Search among crystals that contain indium for a crystal with a specified minimum direct gap

To identify a crystal with a minimum direct gap of 0.94 eV (tolerance 0.05 eV) among 13 crystals that contain indium, PBEsol calculations were run in FLEUR MaX-R8.1 for one candidate at a time. These calculations were performed on structures previously relaxed with PBE. The table below lists the mean atomic mass, known in advance for each candidate.

| candidate | mean atomic mass (u) |
|---|---|
| AlInSbP (Pmm2) | 73.6 |
| Al2InAs3 (P3m1) | 65.6 |
| AlIn2N3 (P-3m1) | 49.8 |
| Al2InSb3 (P3m1) | 89.0 |
| LiInTe2 (I4/mcm) | 94.2 |
| ScInN2 (C2/m) | 46.9 |
| AlInAsP (P3m1) | 61.9 |
| Y2ScInN4 (R3m) | 49.2 |
| Sc4In3N7 (C2/m) | 44.5 |
| InAlN2 (R-3m) | 42.5 |
| GaInAg2S4 (I-4) | 66.1 |
| Cs2InAgCl6 (Fm-3m) | 70.1 |
| NaInTe2 (I4/mcm) | 98.3 |

Among crystals that contain indium, earlier results showed that the minimum direct gap was mostly smaller where the mean atomic mass was higher, and candidates were chosen accordingly.

The search began with GaInAg2S4, which gave 0.51 eV. Since the value fell short of the target, the next candidate had a lower mean atomic mass. This was Y2ScInN4 (49.2 u), which gave 1.47 eV. According to a linear estimate, the target corresponded to a mean atomic mass of about 58.5 u. The next candidate was AlInAsP (61.9 u), which gave 0.57 eV. The value was below the target. A crystal with a lower mean atomic mass, AlIn2N3 at 49.8 u, was calculated next and yielded 0.93 eV. This crystal was therefore the one sought, and the search ended.